### Step by step: choosing the pressure for a wanted density in SiGe (P3m1)

In this example we wanted to know at which pressure the density of SiGe (P3m1) reached 3.81 g/cm³, within 0.01 g/cm³. We answered this with LAK calculations in VASP. We restricted ourselves to 0, 1, 2 and 3 GPa, because no calculations could be carried out at any other setting.

As a starting point we chose 0 GPa. The result was 3.77 g/cm³. At this point the value was too low. We knew that pressure raises the density, so we chose 2 GPa as the next setting, on the side that this pointed to. It gave 3.86 g/cm³. From the last two points, a straight line gave about 0.9 GPa for the target. The nearest available setting was 1 GPa. It gave 3.82 g/cm³. That was close enough, and the search ended here.